### Progress on a search of crystals that contain magnesium by minimum direct gap

This search covers 10 crystals that contain magnesium. The aim is a minimum direct gap of 5.311 eV, with a tolerance of 0.200 eV, and the minimum direct gap is computed with PBE in ABINIT 10.8.3 for one candidate at a time. Earlier calculations already give the formation energy for every candidate. These values are collected here.

| candidate | structure | formation energy (eV/atom) |
|---|---|---|
| MgCdGe2O4 | Pm | -1.368 |
| Mg2HfGeO6 | R3 | -2.563 |
| Mg2ZnCd3Se5S | P3m1 | -0.834 |
| Mg3P2O8 | P2_1/c | -2.605 |
| Mg5TeS4 | I-4m2 | -1.288 |
| Mg3As2O8 | P2_1/c | -2.001 |
| Mg3N2O8 | P2_1/c | -1.150 |
| Mg3ZnS4 | Cm | -1.271 |
| MgZnSeS | R3m | -0.865 |
| SrMgS2 | R-3m | -1.736 |

Within crystals that contain magnesium, earlier results link a higher formation energy to a smaller minimum direct gap in most cases. This relation shapes the choice of candidates.

A first run for SrMgS2 yields 3.026 eV. That is too low, so the next candidate should have a lower formation energy. We chose Mg3P2O8, whose formation energy is -2.605 eV/atom, and it gives 5.197 eV. That matches the target of 5.311 eV within the tolerance, and the search ends after two runs.